The strain along [001] under uniaxial stress at which the mean nearest-neighbour distance of Mn2N (Pbcn) attains 1.921 Å, within 0.001 Å, was located by means of PET-OMat-S calculations in UPET. Runs are available at -1.2, 0, +1.2 and +2.4 % and at no other settings.

We began at +1.2 %, which yielded 1.928 Å. It is known that stretching a crystal usually moves its atoms apart. With the current value too high, the search moved to −1.2 %, where the result was 1.921 Å. With this value inside the tolerance, the search was concluded.